# Screening crystals that contain sulfur by volume per atom

Aim: among 12 crystals that contain sulfur, find one with a volume per atom of 31.37 Å³, within 0.50 Å³. Candidates are calculated one by one with r2SCAN in VASP 6.6.1.

Each candidate's mean atomic mass is known beforehand. The values are as follows.

```
candidate   structure  mean atomic mass (u)
SnPbTeS          Pmm2                121.39
Cd6TeSe3S2       P3m1                 91.92
NbS          P6_3/mmc                 62.48
Na2Bi2S3O        Imm2                 72.01
Cd4SeS3          Amm2                 78.10
Cs2TaAgS4        Fddd                 85.36
Na6B2Se5S          P1                 41.89
Mg2InAgS4       I-42m                 49.94
InS              Pnma                 73.44
Cu2SnS3            Cm                 57.00
BaMgS2O7         Ama2                 30.70
Zn2SeS         Pmc2_1                 60.45
```

Earlier results for crystals that contain sulfur show that those with a higher mean atomic mass mostly have a larger volume per atom. This guides the choice here, though the rule is drawn from crystals that contain sulfur only.

The first candidate is Cu2SnS3, with a volume per atom of 20.08 Å³. Since the value is too low, Cd6TeSe3S2 is chosen for its higher mean atomic mass of 91.92 u. Its result is 28.71 Å³. The result falls short. Choosing a higher mean atomic mass leads to SnPbTeS (121.39 u), which gives 31.36 Å³. Having found the crystal that meets the target, the search stops after three runs.